In this part I wanted to find out which of 10 crystals of space group I4_1md has a formation energy of 0.128 eV/atom, within 0.030 eV/atom. I calculated the formation energy for one candidate at a time with r2SCAN in VASP. The table below lists the mean nearest-neighbour distance of each candidate, taken from earlier calculations.

| candidate | mean nearest-neighbour distance (Å) |
|---|---|
| TaN | 2.22 |
| NbN | 2.24 |
| WAs | 2.56 |
| HfSiO4 | 1.80 |
| Al2TeS2 | 2.34 |
| TaP | 2.53 |
| TaAs | 2.61 |
| Ga2TeSe2 | 2.45 |
| In2TeS2 | 2.53 |
| NaBiSO | 2.41 |

For crystals of space group I4_1md, earlier results suggest that the formation energy is mostly higher when the mean nearest-neighbour distance is larger. I used this rule to pick candidates. For Ga2TeSe2, the first candidate, I got a formation energy of -0.619 eV/atom. This was too low, so I chose a crystal with a larger mean nearest-neighbour distance next: WAs, whose mean nearest-neighbour distance is 2.56 Å. It gave 0.147 eV/atom. This crystal is the one I was looking for, so the search ended there.